Which of the crystals that contain niobium has the wanted density

Of 14 crystals that contain niobium, I want the one whose density is 8.2 g/cm³, within 0.3 g/cm³. Calculations with PBEsol in VASP 6.6.1 are done for one candidate at a time.

For all candidates the mean atomic mass is known in advance:

| candidate | mean atomic mass (u) |
|---|---|
| Na2TaNbO6 (Pm) | 41.58 |
| Zr2TaNbSi4 (Pmmm) | 71.08 |
| Ta2Nb3As5 (R-3m) | 101.52 |
| TiNbCN (P4/mmm) | 41.70 |
| NbSi2 (Fddd) | 49.69 |
| Ta3NbCo8 (P3m1) | 92.27 |
| Ti2NbN3 (Pmmm) | 38.44 |
| LaScTaNbO8 (I-4) | 48.81 |
| LuNbPb2O6 (P4/mmm) | 77.83 |
| Nb2W2CN (P4mm) | 96.58 |
| NbGa10Mo (R-3) | 73.84 |
| NbCrS4 (Cmmm) | 45.52 |
| Ta2Nb3As5 (C2/m) | 101.52 |
| MgNbAl2O6 (R32) | 26.72 |

For crystals that contain niobium, those whose mean atomic mass is higher have mostly had a density that is higher as well, according to earlier results. That guides which candidate comes next.

LaScTaNbO8 is calculated first and gives 6.6 g/cm³. That is too low, so the next candidate should have a higher mean atomic mass: Zr2TaNbSi4, with 71.08 u. It gives 7.2 g/cm³. Too low, so I pick LuNbPb2O6, whose mean atomic mass is higher at 77.83 u. Its result is 9.1 g/cm³. A linear estimate from the last two results gives a mean atomic mass of about 74.63 u. The closest remaining candidate is NbGa10Mo (73.84 u). Its result is 7.7 g/cm³. Summary after four runs: the search found no crystal. With 8.2 g/cm³ as the target, the search rule and the results in hand place the wanted mean atomic mass between 73.84 u and 77.83 u, and no remaining candidate has a value there. The closest result was 7.7 g/cm³, for NbGa10Mo.